Which of 11 crystals of space group P-6m2 has a bulk modulus of 330 GPa, within 10 GPa? To find out, we calculate the bulk modulus with PET-OMat-S in UPET, one candidate at a time. The table below lists the mean nearest-neighbour distance for each candidate, taken from earlier calculations.

```
candidate  mean nearest-neighbour distance (Å)
Mg2In3Ag3                                 2.99
Ti4AlGeC2                                 2.29
CoCu2Ag                                   2.56
Ta4VN5                                    2.20
LiZr4AlC2                                 2.51
KAgMo2C2                                  2.32
Co6WMo                                    2.50
Zr3W2N5                                   2.22
ScTiInC                                   2.43
AlCu12Sn3                                 2.60
W3Mo2N5                                   2.18
```

Earlier results for crystals of space group P-6m2 show that those with a larger mean nearest-neighbour distance mostly have a lower bulk modulus. We used this to guide our choice of candidates. We start with AlCu12Sn3. Its bulk modulus is 109 GPa. Since we are below the target, we look for a smaller mean nearest-neighbour distance. For W3Mo2N5 it is 2.18 Å, and the result is 352 GPa. If the result changes linearly with the mean nearest-neighbour distance through the last two points, the target lies at about 2.22 Å. We therefore take Zr3W2N5, whose mean nearest-neighbour distance of 2.22 Å is the closest left, and get 271 GPa. That lies below the target, so we move to Ta4VN5, which has a smaller mean nearest-neighbour distance of 2.20 Å. The calculation gives 331 GPa. That matches the target of 330 GPa, and so this crystal is the one sought. The search took four runs in total.